I searched for the biaxial strain in the (100) plane that gives MgWO4 (P2/c) a minimum direct gap of 3.234 eV, accepting a deviation of 0.006 eV. All runs used AM05 with SIESTA. Please keep in mind that only -0.8, 0, +0.8 and +1.6 % can be computed. Intermediate settings are not accessible.

At 0 %, the calculation gives 3.323 eV.

Because the result is too high and the trend is not yet known, I ran a second calculation at +1.6 %. The result was 3.237 eV.

That is close enough to the target of 3.234 eV, and the search concludes after two runs.